## Picking one of the crystals that contain sulfur by its density

The task was to find a crystal with a density of 4.309 g/cm³, within 0.200 g/cm³, among 11 crystals that contain sulfur. Calculations used PBE in Quantum ESPRESSO, one crystal after another.

For each candidate, the mean atomic mass was known in advance. The table gives it.

```json
[
  {"candidate": "NaLiSc2S4 (P4/mmm)", "mean atomic mass (u)": 31.0},
  {"candidate": "Mg2Cd3SeS4 (R3m)", "mean atomic mass (u)": 59.3},
  {"candidate": "MgS (zinc blende)", "mean atomic mass (u)": 28.2},
  {"candidate": "Hf2InS3 (P-3m1)", "mean atomic mass (u)": 94.7},
  {"candidate": "HfPbS3 (Pnma)", "mean atomic mass (u)": 96.4},
  {"candidate": "RbS4I (F-43m)", "mean atomic mass (u)": 56.8},
  {"candidate": "Mg2SO4 (P2/c)", "mean atomic mass (u)": 20.7},
  {"candidate": "CsInSO (Pmm2)", "mean atomic mass (u)": 73.9},
  {"candidate": "NaHgAsS3 (Cc)", "mean atomic mass (u)": 65.8},
  {"candidate": "RuMoS5 (I4mm)", "mean atomic mass (u)": 51.0},
  {"candidate": "MgCdS2 (R3m)", "mean atomic mass (u)": 50.2}
]
```

For crystals that contain sulfur, earlier data linked mean atomic mass and density. A higher mean atomic mass mostly came with a higher density. That guided which candidate we tried.

The search began with Hf2InS3, which gave 7.103 g/cm³.

Too high. The next candidate needed a lower mean atomic mass. RuMoS5 had 51.0 u and gave 2.719 g/cm³.

The linear estimate gave a mean atomic mass of about 66.8 u. NaHgAsS3, at 65.8 u, was the nearest candidate left. Its result was 4.394 g/cm³.

The crystal matched the target. We stopped here.